Using UPET 0.3.1 with PET-OMat-S, several runs were made to find the biaxial strain in the (010) plane at which Ti4TaNb2Al9 (Pmmm) has a volume per atom of 16.842 Å³, allowing a difference of 0.030 Å³. It should be kept in mind that runs are possible only at 0, +1, +2 and +3 %.

The first run, at 0 %, gives 16.387 Å³. At this stage the value is too low. Since stretching a crystal usually gives it more volume, the search moved to +1 %, and the calculation there gave 16.593 Å³. The last two results suggest, using a straight line, that the target lies at about +2.2 %. The run at +2 %, the nearest available setting, gives 16.837 Å³. This meets the target of 16.842 Å³ within the tolerance, and the search ends.